# Search for a specified effective hole mass among crystals that contain aluminium

Which of 12 crystals that contain aluminium has an effective hole mass of 0.98 mₑ, to within 0.03 mₑ? To answer this, the effective hole mass is calculated for individual candidates in turn, using PBE in GPAW. The calculations were performed on structures that had been relaxed beforehand with PBEsol. Values of the band gap from earlier calculations are available for all candidates and are tabulated below.

\begin{tabular}{lr}
\hline
candidate & band gap (eV) \\
\hline
ScAl3Ga2N6 (C2/m) & 2.924 \\
Al3Cu2AgO6 (C2/m) & 1.757 \\
Al2GaAs3 (Cc) & 1.460 \\
ScAlIn2As4 (P3m1) & 0.588 \\
Al3InSbAs3 (Ima2) & 0.636 \\
Al2Ga3InP6 (Cm) & 1.563 \\
Al3GaSb2As2 (Cmm2) & 0.484 \\
AlInAsP (Pmm2) & 1.107 \\
YSc2Al3N6 (C2/m) & 0.727 \\
ZnAl2SiN4 (Pm) & 2.466 \\
AlGaIn2P4 (Pm) & 1.040 \\
LaLuAl2O6 (Imm2) & 4.467 \\
\hline
\end{tabular}

Previous results for crystals that contain aluminium suggest that a larger band gap is mostly accompanied by a larger effective hole mass. The next candidate is chosen on this basis.

A first calculation, for Al3InSbAs3, gives 0.20 mₑ.

The result lies below the target, so ScAl3Ga2N6 is taken next because of its larger band gap of 2.924 eV. It gives 0.54 mₑ.

Since the result falls short of the target, the next candidate should have a larger band gap. This is LaLuAl2O6 (4.467 eV), which gives 0.99 mₑ.

This is the crystal that was sought, and the search ends.